The effective electron mass across crystals of space group R3m that contain selenium: looking for a given value

Which of 9 crystals of space group R3m that contain selenium has an effective electron mass of 0.248 mₑ, within 0.010 mₑ? To find out, I calculated the effective electron mass for one candidate at a time. I used rVV10 in the unnamed plane-wave code.

The next table shows one value per candidate. It is the band gap, taken from earlier calculations.

| candidate | band gap (eV) |
|---|---|
| BiSbTeSe2 | 0.302 |
| Ge4SnTe4Se | 0.609 |
| MoSe2 | 0.796 |
| InSbSe3 | 0.377 |
| Al2TeSe | 0.830 |
| GeSb2Te3Se | 0.327 |
| Ge4Se3S | 0.440 |
| Sc2TeSe2 | 0.423 |
| Ge4SeS3 | 0.521 |

Earlier results for crystals of space group R3m that contain selenium show a trend. Those with a larger band gap mostly have a larger effective electron mass. We use this to guide the choice.

The first candidate is Ge4Se3S. Its effective electron mass comes out as 0.344 mₑ.

The last result is above the target. So I looked for a smaller band gap. GeSb2Te3Se has a band gap of 0.327 eV and gives 0.130 mₑ.

I drew a straight line through the last two results. It meets the target at a band gap of roughly 0.389 eV. InSbSe3 is nearest to this, with 0.377 eV, and gives 0.241 mₑ.

The target of 0.248 mₑ is met within the tolerance. The search over crystals took three runs.